# Locating a desired elastic constant C11 among crystals that contain molybdenum

Using MACE-MPA-0 in MACE, the elastic constant C11 was computed candidate by candidate to find, among 9 crystals that contain molybdenum, one at 141.15 GPa within 20.00 GPa. The formation energy of each candidate, known from earlier calculations, is listed below.

| candidate | structure | formation energy (eV/atom) |
|---|---|---|
| HfMoGe | I4mm | −0.30 |
| NbMo | CsCl type | −0.12 |
| CoMo | CsCl type | 0.28 |
| WMo2N3 | P-3m1 | −0.34 |
| Rh3Mo | Cu3Au type | −0.19 |
| NbCrMo2N4 | P-3m1 | −0.56 |
| AlCoMo2 | F-43m | −0.05 |
| CuPtMo6 | Pm-3 | 0.01 |
| MoSn2 | P6_422 | 0.22 |

The selection relied on a trend observed earlier for crystals that contain molybdenum: where the formation energy was higher, the elastic constant C11 was mostly lower.

For CuPtMo6, calculated first, the elastic constant C11 came out as 466.45 GPa.

The result exceeded the target, so a candidate with a higher formation energy was calculated next. For CoMo, with 0.28 eV/atom, the result was 131.85 GPa.

This crystal was therefore identified as the one sought, and the search ended after two runs.